The aim was to identify, among 9 crystals that contain gallium, a crystal whose band gap equals 1.40 eV to within 0.06 eV. Calculations at the LDA level were run with VASP for one candidate at a time.

The table below gives the volume per atom of each candidate, as obtained in earlier calculations.

<table>
<tr><th>candidate</th><th>structure</th><th>volume per atom (Å³)</th></tr>
<tr><td>GaAlP2</td><td>Pmc2_1</td><td>19.9</td></tr>
<tr><td>Ga3SbAsP</td><td>P3m1</td><td>23.1</td></tr>
<tr><td>Al2Ga4Sb3P3</td><td>P-4m2</td><td>23.7</td></tr>
<tr><td>Ba2YGaTe5</td><td>Cmc2_1</td><td>33.4</td></tr>
<tr><td>AlGaO3</td><td>R-3</td><td>8.9</td></tr>
<tr><td>GaIn7As8</td><td>Pm</td><td>26.8</td></tr>
<tr><td>GaInBN3</td><td>P3m1</td><td>10.5</td></tr>
<tr><td>GaAgTe2</td><td>P3m1</td><td>29.5</td></tr>
<tr><td>AlGa3P4</td><td>P-43m</td><td>19.8</td></tr>
</table>

Since, for crystals that contain gallium, a larger volume per atom has mostly been accompanied by a smaller band gap in earlier results, candidates are chosen with this in view.

1. The search was started with AlGaO3. Its band gap was found to be 4.36 eV.
2. A result above the target was obtained, so Al2Ga4Sb3P3 was selected, having a larger volume per atom of 23.7 Å³. The calculation gave 0.27 eV.
3. A linear estimate from the last two results placed the target at a volume per atom of about 19.6 Å³. The nearest candidate left was AlGa3P4 (19.8 Å³), which gave 1.43 eV.

This crystal is therefore the one that was sought, and the search is ended.